The question is at which biaxial strain in the (110) plane the mean nearest-neighbour distance of Ba2TiSnO6 (P4/mmm) reaches 2.1348 Å, within 0.0020 Å. I answered it with LDA calculations in VASP 6.6.1. Calculations can only be done at -3, -2, -1 and 0 %.

At 0 %, the first calculation gives 2.1484 Å.
So far the value is too high. The next setting follows from the fact that stretching a crystal usually moves its atoms apart, which points to -2 %. Its result is 2.1288 Å.
From the last two runs, a linear estimate lands at about -1.4 %. At -1 %, the closest setting available, the result is 2.1385 Å.
The target of 2.1348 Å lies between the results for the neighbouring settings -2 % and -1 %, but neither is within the tolerance. The closer one is -1 %, at 2.1385 Å. A straight line between the two results reaches the target at about -1.4 %.